Identifying a crystal of suitable band gap among crystals that contain indium

The task is to identify which of 8 crystals that contain indium reaches a band gap of 1.490 eV within 0.100 eV. Calculations with LAK in VASP 6.6.1 treat one candidate at a time. The structures were taken from an earlier relaxation with r2SCAN. The following table gives the known mean atomic mass of every candidate.

```
candidate         structure  mean atomic mass (u)
InCu3Au3Sn5            P3m1                124.16
In4As2PN                R3m                 81.76
Al2Ga3InN6               R3                 38.50
InBi            zinc blende                161.90
Sc2Al3InCd3O12           Cm                 38.80
Sc5InN6                Cmmm                 35.30
Sc3Al2InN6               Cm                 32.31
ScAl2InS6                Cm                 40.61
```

For crystals that contain indium, earlier results indicate that the mean atomic mass and the band gap mostly move in opposite directions: a higher mean atomic mass tends to accompany a smaller value of band gap. The choice of candidates follows this.

1. The calculation for InCu3Au3Sn5, taken first, yields 0.000 eV.
2. This result is too low, so the next candidate has a lower mean atomic mass: ScAl2InS6, with 40.61 u. It gives 2.072 eV.
3. This result is too high, so the next candidate has a higher mean atomic mass: In4As2PN, with 81.76 u. It gives 0.000 eV.

After three runs, the search is closed without a result. The rule used to guide it, combined with the values found, requires a mean atomic mass between 40.61 u and 81.76 u, and none of the candidates not yet tried lies in that range. Of the crystals computed, ScAl2InS6 came closest, with 2.072 eV.